Determination of the pressure yielding a specified effective hole mass for CsAu (CsCl type)

The question is at which pressure the effective hole mass of CsAu (CsCl type) comes to 0.18 mₑ, within 0.01 mₑ. It was answered by calculations with LDA using PySCF. Relaxation of the crystal structures had been carried out with r2SCAN before these calculations. Calculations can be performed only at the following settings: 0, 1, 2 and 4 GPa.

The calculation at 2 GPa, the first of the series, gave 0.12 mₑ.

As the value was too low and the direction of change was not yet known, a second run was made at 4 GPa. It gave 0.08 mₑ.

A linear estimate from the last two runs places the target near -1.0 GPa. The run was made at 0 GPa, the closest setting available, and gave 0.17 mₑ.

The target of 0.18 mₑ was thus met within the tolerance, and no further runs were made.